Task: find, among 9 crystals that contain zinc, a crystal whose formation energy is -0.4982 eV/atom (tolerance 0.0700 eV/atom). Method: PBEsol, program: GPAW, one candidate per run. Known in advance for every candidate: the mean atomic mass.

```
candidate      structure  mean atomic mass (u)
ZnGeN2              R-3m                 41.51
Li2ZnCl4          spinel                 31.58
MnZnSe2               Cm                 69.56
MgZnCd2Te2S2          P1                 79.23
CaZnC2O6             R-3                 22.55
ZnAl4CdO8             Cm                 29.55
Zn7CdTe4Se2S2         Pm                 81.41
Hf2ZnRe          Heusler                152.14
Zn8TeSeS6             Cm                 57.62
```

Earlier results for crystals that contain zinc show that those with a higher mean atomic mass mostly have a higher formation energy. This guides the choice of the next candidate.

1. We start with CaZnC2O6. The result is -1.9150 eV/atom.
2. The last result is too low, so the next candidate has a higher mean atomic mass: MgZnCd2Te2S2, with 79.23 u. It gives -0.6622 eV/atom.
3. The linear estimate from the last two results is a mean atomic mass of about 86.65 u. The closest remaining candidate is Zn7CdTe4Se2S2, at 81.41 u, which gives -0.5066 eV/atom.

This is the crystal that was looked for. The search took three runs.